We want the strain along [0001] under uniaxial stress at which SiGe3 (P-6m2) has a volume per atom of 22.152 Å³, to within 0.030 Å³. To find it we run r2SCAN in GPAW 26.7.0 at several settings. Runs are possible only at -2, -1, 0, +1 and +2 %.

Our first setting is +2 %. It gives 22.490 Å³. Our last value was too high, and since stretching a crystal usually gives it more volume, we know where to look next. The run at 0 % gives 22.148 Å³. That is close enough to 22.152 Å³ to count, so the search ends after two runs.